**Which of the crystals of space group Im-3 reaches the wanted volume per atom?**

This page follows a search among 10 crystals of space group Im-3 for a volume per atom of 29.95 Å³, within 0.60 Å³. Each candidate gets its own PBE+U calculation in VASP. For each candidate we already know the mean atomic mass, as listed below.

```
candidate    mean atomic mass (u)
SrMn4Co3O12                 33.81
Gd12Fe6Sn                  123.20
CaMn4Co3O12                 31.43
Mn3Cr4AgO12                 33.63
DyMn4Co3O12                 37.55
EuPd4Bi12                  181.49
BaMn4Co3O12                 36.29
SrCo3Ir4O12                 61.26
TmMn4Cu3O12                 38.57
LaFe7O12                    36.09
```

Earlier results for crystals of space group Im-3 suggest a rule of thumb. If the mean atomic mass is higher, the volume per atom is mostly larger as well, and this steers the search. Our first calculation, for Mn3Cr4AgO12, yields 10.42 Å³. We need a higher result, so we take EuPd4Bi12, with a higher mean atomic mass of 181.49 u. The calculation gives 29.60 Å³. The search therefore ends with this crystal as the one we are looking for.